This search determines the share of La replaced by Y that gives KLaTe2 (R-3m) a maximum zone-centre vibration frequency of 164.5 cm⁻¹ within 3.0 cm⁻¹. Each run is a PET-OMAD-S calculation in UPET. The available settings are limited to 0, 33.3, 66.7 and 100 %.

At 0 %, the first calculation gives 129.8 cm⁻¹. Starting from an extreme setting gave a value that is too low. That leaves settings on one side only, and the next run, with 66.7 %, gives 163.9 cm⁻¹. This is within the tolerance, and the search ends here.